We wish to determine the biaxial strain in the (010) plane that brings the volume per atom of Ti4CN3 (Pmmm) to 9.155 Å³, to within 0.020 Å³. The calculations are made in tblite 0.8.0 with GFN1-xTB. Only the settings -3, -2, -1 and 0 % are available for the calculations.

The first run, at 0 %, gives 9.360 Å³. The current value is too high. From physics we expect the following: stretching a crystal usually gives it more volume. Following this, we continue with -2 % and obtain 9.148 Å³. The value agrees with the target of 9.155 Å³ within the tolerance, which concludes the search after two runs. An interpolation between the runs suggests that the value of exactly 9.155 Å³ corresponds to roughly -1.93 %.